Here the task is to find which strain along [001] under uniaxial stress gives ZrHf2NbN4 (Cmmm) a density of 11.22 g/cm³, within 0.01 g/cm³, and PET-OMAD-S calculations in UPET 0.3.1 do the work. Keep in mind, though, that runs are possible at -4.5, -3, -1.5 and 0 % and nowhere in between.

We start at 0 %, which gives 11.02 g/cm³. The value so far is too low, and since stretching a crystal usually lowers its density, the next setting to try is -3 %, which gives 11.16 g/cm³. Following a straight line through the last two results lands us near -4.3 %. Running at the closest setting, -4.5 %, we get 11.22 g/cm³. That is close enough, and with three runs made the search is finished.